The aim is to find the biaxial strain in the (0001) plane at which NaLiNb2O6 (R3) has a band gap of 3.11 eV, within 0.01 eV. Each run is a rev-vdW-DF2 calculation in CP2K 2026.2. The crystal structures had been relaxed beforehand with PBEsol. Calculations are limited to 0, +1.2, +2.4 and +3.6 %.

A first calculation at +3.6 % yields 3.04 eV. Because the first run sat at the edge of the range and its value was too low, the search can only move in one direction. +2.4 % is next and yields 3.10 eV. This is within the tolerance, and the search ends after two runs.